Target for Ga6SeS5 (Cm): a volume per atom of 22.23 Å³, within 0.03 Å³. I vary the biaxial strain in the (100) plane and calculate each setting with SevenNet-l3i5+D3(BJ) in SevenNet. My calculations are restricted to 0, +1, +2 and +3 %, so the answer has to come from those runs.

Run 1, at 0 %, gives 22.05 Å³.

The last result is too low, and stretching a crystal usually gives it more volume. I therefore chose +1 % as the next setting. Result: 22.23 Å³. This is close enough to 22.23 Å³, and the search ends.